Finding the strain along [010] under uniaxial stress that gives AlIn5As6 (Cm) a chosen volume per atom

This search uses PET-OMAD-S in UPET to find the strain along [010] under uniaxial stress at which AlIn5As6 (Cm) reaches a volume per atom of 27.16 Å³ within 0.02 Å³. The calculations can only be run at the following settings: -2, -1, 0, +1 and +2 %.

A first run at 0 % returns 27.28 Å³. The result so far is too high. Since stretching a crystal usually gives it more volume, the next setting should lie on the side that corrects this, so we ran -1 %, which gave 27.15 Å³. The value is within the tolerance, which completes the search after two runs.